### Screening crystals of space group C2 for a given formation energy

Which of 10 crystals of space group C2 has a formation energy of -0.251 eV/atom, within 0.050 eV/atom? To answer this, I calculated the formation energy of one candidate after another with rev-vdW-DF2 in VASP. The volume per atom of each candidate is known from earlier calculations and is listed below.

| candidate | volume per atom (Å³) |
|---|---|
| VCuP2S6 | 18.9 |
| TiNiP2S6 | 19.0 |
| NiSnP2Se6 | 24.1 |
| V2Sn3O8 | 15.5 |
| TiCrCl6 | 23.1 |
| Al3B5N8 | 8.8 |
| CrAgP2Se6 | 23.2 |
| Ti2MoSn2Se10 | 23.3 |
| MnNiAs2S6 | 18.6 |
| VAgP2Se6 | 23.2 |

To choose among the candidates, I relied on earlier results for crystals of space group C2: in these, the formation energy is mostly higher where the volume per atom is larger.

The first candidate is MnNiAs2S6, whose formation energy comes out as -0.303 eV/atom.

To raise the result, I turned to TiNiP2S6, which has a larger volume per atom of 19.0 Å³. Its result is -0.601 eV/atom.

The result of TiNiP2S6 departs from the expected trend and moves away from the target, so more than the volume per atom is involved. The search went on. To raise the result, I turned to CrAgP2Se6, which has a larger volume per atom of 23.2 Å³. Its result is -0.201 eV/atom.

That is within the tolerance of the target, and I stopped the search at this crystal.